Which of the crystals of three elements has the wanted effective electron mass

This search goes through 12 crystals of three elements for an effective electron mass of 0.48 mₑ, within 0.02 mₑ. PBE calculations in Quantum ESPRESSO treat one candidate at a time. Atomic positions and cells were first relaxed with PBEsol.

Below is the band gap for each candidate, as found in earlier calculations.

```
candidate,structure,band gap (eV)
Pb2SeS,P-4m2,0.38
Li8SnO6,R-3,4.11
Zr3HfS8,P-4m2,0.83
LaYO3,P2_1/m,4.05
Al2InSb3,P3m1,0.68
Sc3In2N5,R-3m,1.21
MgSiO3,R32,5.15
CsRb3H4,Pm-3m,2.45
Ba3SrF8,Pm-3m,6.62
CaCd2As2,P-3m1,0.36
NaAg3I4,P-43m,1.81
RbLiSe2,P6_3/mmc,0.96
```

For crystals of three elements, earlier results link a larger band gap to a larger effective electron mass in most cases, which helps pick the next candidate.

For Zr3HfS8, the first candidate, the effective electron mass comes out as 0.18 mₑ. Too low. Next comes CsRb3H4, with a larger band gap of 2.45 eV. Result: 0.48 mₑ. The result lies within the tolerance, so this is the crystal being sought.